I look for the biaxial strain in the (001) plane at which the density of VAlAs2Br2 (I-4m2) comes to 4.516 g/cm³, within 0.010 g/cm³, using MACE-MPA-0 in MACE. Runs were possible only at 0, +1, +2 and +3 %, so the answer is limited to these settings.

Starting at +3 %, I get 4.445 g/cm³.

So far the result is too low, and stretching a crystal usually lowers its density. I therefore tried +2 % next and got 4.513 g/cm³.

This result is within the tolerance, which ends the search after two runs.